HfTiNi2O6 (R3): determination of the biaxial strain in the (0001) plane required for a specified in-plane stress

The aim is to establish, by PBEsol calculations in Quantum ESPRESSO, the biaxial strain in the (0001) plane at which the in-plane stress of HfTiNi2O6 (R3) equals -6.49 GPa to within 0.60 GPa. Only the settings -1.6, -0.8, +0.8 and +1.6 % are available for calculation.

Starting at -0.8 %, the value obtained is -3.11 GPa. It is known that more stretching needs more tensile stress. As the present value is too high, the next run uses -1.6 %, which returns -6.23 GPa. This is within tolerance of the target, so the search ends after two runs.